At what share of Se replaced by P does the lattice parameter c of TiSe2 (CdI2 type) come to 5.79 Å, within 0.01 Å? The runs below, done with LDA in CP2K, answer this. I should say that runs are possible at 0, 5.56, 12.5 and 25 % and at nothing in between.

At 25 %, the first calculation gave 5.70 Å. Next comes 5.56 %, with a result of 5.79 Å. The reason for this choice is that the first run, at an end of the available settings, gave a value that was too low, which leaves only one side open. That meets the target within the tolerance, so there was no need to go further. In all, the search used two runs.